The aim is to find, among 10 films with (10-10) faces, a crystal whose surface energy comes to 2.820 J/m² within 0.080 J/m². The surface energy of one candidate at a time is calculated with PBE in VASP. Values of the mean nearest-neighbour distance for all candidates, taken from earlier calculations, appear in the following table.

```json
[
  {"candidate": "WC(10-10)", "crystal structure": "NiAs type", "film": "7.6 Å", "mean nearest-neighbour distance (Å)": 2.1523},
  {"candidate": "ScAl2Ga3N6(10-10)", "crystal structure": "P31m", "film": "14.6 Å", "mean nearest-neighbour distance (Å)": 1.9088},
  {"candidate": "Al6As5P(10-10)", "crystal structure": "P31m", "film": "6.0 Å", "mean nearest-neighbour distance (Å)": 2.4336},
  {"candidate": "Co2Pd(10-10)", "crystal structure": "P6_3/mmc", "film": "10.9 Å", "mean nearest-neighbour distance (Å)": 2.4301},
  {"candidate": "ZrN(10-10)", "crystal structure": "NiAs type", "film": "13.8 Å", "mean nearest-neighbour distance (Å)": 2.2641},
  {"candidate": "YMgTl(10-10)", "crystal structure": "P-62m", "film": "19.6 Å", "mean nearest-neighbour distance (Å)": 3.0301},
  {"candidate": "TiO(10-10)", "crystal structure": "P-62m", "film": "7.3 Å", "mean nearest-neighbour distance (Å)": 2.0244},
  {"candidate": "Na3Sb(10-10)", "crystal structure": "P6_3/mmc", "film": "4.6 Å", "mean nearest-neighbour distance (Å)": 2.8692},
  {"candidate": "NaInO2(10-10)", "crystal structure": "R-3m", "film": "3.8 Å", "mean nearest-neighbour distance (Å)": 2.1649},
  {"candidate": "HfTa2C3(10-10)", "crystal structure": "P-3m1", "film": "5.5 Å", "mean nearest-neighbour distance (Å)": 2.0446}
]
```

For films with (10-10) faces, earlier results show that the mean nearest-neighbour distance and the surface energy mostly move in opposite directions, with a larger mean nearest-neighbour distance usually meaning a lower surface energy. This pattern guided which candidates were tried.

For HfTa2C3(10-10), the first crystal tried, the result is 3.678 J/m². To bring the value down, the search turns to Co2Pd(10-10), which has a larger mean nearest-neighbour distance of 2.4301 Å. Its result is 1.847 J/m². A linear estimate from the last two results suggests a mean nearest-neighbour distance of about 2.2252 Å. Among the crystals not yet calculated, ZrN(10-10) is the closest, at 2.2641 Å, and its result is 2.039 J/m². Being below the target, this calls for a smaller mean nearest-neighbour distance. The next candidate is therefore WC(10-10), whose mean nearest-neighbour distance of 2.1523 Å leads to 2.491 J/m². For this search, the expected mean nearest-neighbour distance lay between 2.0446 Å and 2.1523 Å, as indicated by the results so far and by the rule used to choose candidates. Since no untried candidate has a mean nearest-neighbour distance in that window, the search was ended there. The closest value came from WC(10-10), at 2.491 J/m².